The question is which of 12 crystals that contain titanium has a Young's modulus of 37 GPa, within 8 GPa. The Young's modulus is calculated with MACE-MPA-0+D3(BJ) in MACE, one candidate at a time.

Here are the volumes per atom of the candidates, taken from calculations done before:

```
candidate,structure,volume per atom (Å³)
SrMgTi2O6,Fm-3m,11.608
BaCaTi2O6,P4mm,12.408
Sr2ZrTiO6,P4/m,13.088
TiO2,P3_121,18.659
Sr2ZrTiO6,Amm2,13.283
HfTi2SnO8,Imm2,11.487
HfTiAl4O10,Amm2,10.671
TiSnSe2S2,P3m1,22.270
TiVO4,P2_1/m,16.736
ScTiTaO6,P4_2nm,11.493
CaTi3Pb2O9,P4mm,12.398
TiNiGe,half-Heusler,14.599
```

For crystals that contain titanium, previous results suggest that the volume per atom and the Young's modulus tend to move in opposite directions. So a candidate with a larger volume per atom is likely to have a lower Young's modulus.

First up is BaCaTi2O6, with a Young's modulus of 140 GPa. Too high. A larger volume per atom should help, so TiVO4 is next, with a volume per atom of 16.736 Å³, and it gives 42 GPa. So this crystal is the one, found after two runs.